Using PBEsol in Quantum ESPRESSO, I calculate the Debye temperature of 11 crystals of space group P6_3mc one by one until one comes to 354 K, within 20 K. Earlier calculations give the volume per atom for each candidate, as listed here.

| candidate | volume per atom (Å³) |
|---|---|
| HfSiC2 | 13.0 |
| LiFeN | 10.4 |
| NaSnAs | 27.0 |
| LiRuN | 12.4 |
| ZrSiC2 | 13.2 |
| TiSiC2 | 11.5 |
| CaGe2 | 22.9 |
| MgHgTe2 | 34.0 |
| SiC | 10.3 |
| TiSi2C3 | 11.2 |
| ZnS | 19.2 |

Among crystals of space group P6_3mc, earlier results show that a larger volume per atom mostly comes with a lower Debye temperature. So I use the volume per atom to decide which candidate to try.

1. I start with LiFeN. The calculation gives 523 K.
2. I need a lower value, so I go to a crystal with a larger volume per atom. For ZrSiC2, with 13.2 Å³, I get 449 K.
3. By a straight line through the two latest results, the target should lie at a volume per atom near 16.8 Å³. The remaining crystal closest to this is ZnS (19.2 Å³). Its result is 355 K.

So this crystal is the one I wanted, and I stop here.